# Worked exercise: screening films with (11-20) faces for a given ionisation energy

We searched among 11 films with (11-20) faces for one with an ionisation energy of 5.317 eV, within 0.100 eV, calculating the ionisation energy of one candidate at a time with revTPSS in VASP 6.6.1. Before these calculations, the crystal structures had been relaxed with PBE. Before the search, we gathered the band gap of each candidate from earlier calculations:

```
candidate         crystal structure                     film  band gap (eV)
BaSrF4(11-20)                  R-3m                    4.3 Å          6.019
Si5Sn(11-20)                   P3m1          8.0 Å, H-capped          1.190
Ba2SO(11-20)                   P3m1                    9.2 Å          2.407
Li4SeS(11-20)                  R-3m                    6.2 Å          3.255
CaMg2BiAs(11-20)                  –  10 Å, As at the surface          0.816
CaMg2Bi2(11-20)                   –  10 Å, Bi at the surface          0.770
Si5Ge(11-20)                   P3m1          7.8 Å, H-capped          1.226
Mg4CdS5(11-20)                  R3m                    6.1 Å          2.893
Y2Al2SeO5(11-20)                  –  11 Å, Se at the surface          2.792
MgSnN2(11-20)                  P3m1                    8.6 Å          0.265
B2SbAs(11-20)                   R3m                    7.2 Å          0.365
```

Earlier data on films with (11-20) faces showed a larger band gap mostly paired with a higher ionisation energy. The next candidate was chosen with this in mind. The first candidate was Ba2SO(11-20), whose ionisation energy came out as 3.876 eV. The value lay below the target, so the search moved to a larger band gap. For Li4SeS(11-20), with 3.255 eV, the calculation gave 5.296 eV. The value was close enough to 5.317 eV, and the search stopped with this crystal.